The search covers 14 crystals that contain oxygen. For each candidate, SevenNet calculates the Young's modulus with SevenNet-0. The target is 89.37 GPa, with a tolerance of 6.00 GPa. Earlier calculations give the formation energy for every candidate. They are listed below.

| candidate | structure | formation energy (eV/atom) |
|---|---|---|
| BaPbO3 | Imma | -1.748 |
| Mg2ZnCd2O5 | Cm | -1.754 |
| LaLu2AlO6 | R3 | -3.360 |
| BaSrNb2O6 | Fm-3m | -2.796 |
| NaSc2CuO4 | C2/m | -2.562 |
| Ba4ZrTi2SnO12 | Pmm2 | -2.956 |
| Ca2TiSnO6 | P4/mmm | -2.614 |
| ZrHf2SnO8 | Pmmm | -3.044 |
| Mg2GaIn3O8 | R-3m | -1.949 |
| Ba2ZrTiO6 | P4mm | -3.184 |
| Na8HfO6 | R-3 | -1.749 |
| Zn3Cu2O5 | R3m | -1.036 |
| NaLaTi2O6 | P4/mmm | -3.078 |
| In3Ag5O4 | C2/m | -0.389 |

Earlier results for crystals that contain oxygen show that those with a higher formation energy mostly have a lower Young's modulus. This guides the choice of candidates. The first candidate is NaLaTi2O6. Its Young's modulus comes out as 215.83 GPa. Since the value is too high, the next crystal needs a higher formation energy. BaPbO3 has a formation energy of -1.748 eV/atom. Its calculated value is 79.34 GPa. A linear estimate from the last two results points to a formation energy of about -1.846 eV/atom. The closest remaining candidate is Mg2ZnCd2O5, with -1.754 eV/atom. Its result is 88.67 GPa. With 88.67 GPa, Mg2ZnCd2O5 meets the target. In total, three runs were made.